Target: a uniaxial stress of 0.456 GPa for In6Se7 (P2_1/m), within 0.090 GPa. Setting: strain along [100] under uniaxial stress. Method: PET-OMAD-S in UPET 0.3.1. The available settings are limited to -2, -1, +1 and +2 %.

First up is −2 %, giving −0.931 GPa. So far the result is too low, and more stretching needs more tensile stress. That points to +1 %, and the run there gives 0.437 GPa. That falls within tolerance, which finishes the search in two runs.